In this part we want to find the pressure at which the lattice parameter c of LuScAl2O6 (Pmma) reaches 5.075 Å, within 0.001 Å. To answer this we ran calculations with PET-OMAD-S in UPET. The runs were limited to 0, 2, 4 and 6 GPa, so no other settings were available to us.

At 0 GPa, the result is 5.092 Å. Our current value is too high. From physics we expect that pressure usually shortens the lattice parameters. Following that, we chose 4 GPa, and it gave 5.075 Å. This meets the target of 5.075 Å within the tolerance, which ends the search.